**Matching a chosen band gap within crystals of space group P-4m2**

We are looking for a crystal with a band gap of 0.61 eV, give or take 0.06 eV, among 12 crystals of space group P-4m2. Each candidate is calculated in turn with PBEsol+D3(BJ), using GPAW 26.7.0. Before these calculations, all structures were relaxed with r2SCAN. Each candidate's mean atomic mass is already on hand and is given in the table below.

| candidate | mean atomic mass (u) |
|---|---|
| SiGe2C | 46 |
| HgCdTe2 | 142 |
| GaInP2 | 62 |
| Cd2SeS | 84 |
| Si3SnO8 | 28 |
| In2AsP | 84 |
| Ga2BiAs | 106 |
| In2SbAs | 107 |
| BeCdSe2 | 70 |
| AlAgSe2 | 73 |
| AlAgTe2 | 98 |
| AlAgS2 | 50 |

As a guide: in earlier results for crystals of space group P-4m2, a higher mean atomic mass usually came with a smaller band gap.

We begin with BeCdSe2. Its band gap is calculated as 1.38 eV. That is too high, so a crystal with a higher mean atomic mass is next: AlAgTe2, whose mean atomic mass is 98 u. It gives 0.53 eV. As the result is below the target, the next candidate should have a lower mean atomic mass. Cd2SeS, at 84 u, comes out at 0.62 eV. That is the one. Three runs in all.